# How the biaxial strain in the (001) plane controls the volume per atom of Ta3CrMo2N6 (C2/m)

Using PBE in Quantum ESPRESSO, we look for the biaxial strain in the (001) plane that brings the volume per atom of Ta3CrMo2N6 (C2/m) to 9.886 Å³, within 0.020 Å³. Now, runs can be done at -2.25, -1.5, -0.75 and 0 %, but not at any other setting.

Beginning at 0 %, the result is 10.220 Å³. What we have so far is too high. Physics helps here: stretching a crystal usually gives it more volume. Following that, the next setting is -0.75 %, and it gives 10.106 Å³.

Drawing a straight line through the last two points puts the target near -2.20 %, so we go to -2.25 %, the closest available setting, and get 9.876 Å³. That is close enough, and with three runs made the search is finished.